# The strain along [0001] under uniaxial stress at which La2LuYO6 (P3m1) attains a given volume per atom

Calculations with MACE-MPA-0 in MACE serve to find the strain along [0001] under uniaxial stress at which the volume per atom of La2LuYO6 (P3m1) equals 14.961 Å³ within 0.007 Å³. No settings other than -0.5, 0, +0.5 and +1 % were accessible to the calculations.

Starting at −0.5 %, the result is 14.939 Å³.

It is known that stretching a crystal usually gives it more volume. As the current value is too low, the next run uses +0.5 % and gives 15.014 Å³.

A straight line through the last two runs reaches the target at about −0.21 %. The nearest available setting, 0 %, gives 14.976 Å³.

Neither −0.5 % nor 0 %, adjacent among the available settings, gives a result within the tolerance, although the target of 14.961 Å³ lies between them. The better of the two is 0 %, with 14.976 Å³. A straight line through both results meets the target at roughly −0.20 %.